Screening crystals of space group P2_1/c for a chosen minimum direct gap

The task is to find which of 8 crystals of space group P2_1/c has a minimum direct gap of 1.5 eV, within 0.1 eV. The minimum direct gap is calculated one candidate at a time with r2SCAN+D3(BJ) in the unnamed plane-wave code. What we did know from the start is the mean atomic mass of each crystal:

| candidate | mean atomic mass (u) |
|---|---|
| H8SeC9 | 10.84 |
| H2C3S2 | 14.60 |
| H8C9O | 7.34 |
| H2C4SN | 12.02 |
| H8C9S | 8.23 |
| H3C4S | 10.39 |
| H2C5S2BrN2 | 19.51 |
| H4C5 | 7.12 |

For crystals of space group P2_1/c, earlier results suggest a trend: the mean atomic mass and the minimum direct gap tend to move in opposite directions, so those with a higher mean atomic mass mostly have a smaller minimum direct gap. This guides which one to pick.

1. The first candidate is H3C4S, and its minimum direct gap comes out at 2.8 eV.
2. That is too high, so the next candidate should have a higher mean atomic mass: H2C5S2BrN2, with a mean atomic mass of 19.51 u. It gives 1.4 eV.

This crystal is the answer, since its result is within the tolerance of the target.